Finding the pressure that gives CeO2 (fluorite) a target minimum direct gap

Calculations with PBE in the unnamed code are used to find out at which pressure the minimum direct gap of CeO2 (fluorite) equals 2.27 eV, to within 0.02 eV. No run can be made at settings other than -2, -1, 0, 0.9, 2.1, 4.5, 9, 15, 22.5 and 30 GPa.

The first run, at 15 GPa, gives 2.17 eV. This is below the target, and a single run does not show which way to move, so a second run is made at 9 GPa. It gives 2.09 eV.

A linear estimate from the last two results places the target near 22.50 GPa. The next run is therefore at 22.5 GPa, the closest setting available, and it gives 2.27 eV. This value matches 2.27 eV within the tolerance, which ends the search.